The study seeks the biaxial strain in the (0001) plane at which Al2SeS (P-6m2) has a band gap of 2.073 eV, within 0.007 eV. We run G0W0@PBE in VASP to find it. A relaxation with PBE+D3(BJ) precedes these calculations and fixes the structures. Runs are available at 0, +0.75, +1.5 and +2.25 % and at no other setting.

The first run, at 0 %, gives 2.207 eV.

The opening run at the edge of the range returns a value above the target. That leaves settings on one side only, and +1.5 % comes next, with a result of 2.122 eV.

A straight line through the last two runs reaches the target at about +2.36 %. The nearest available setting, +2.25 %, gives 2.076 eV.

With this the search reaches 2.073 eV within the tolerance and stops.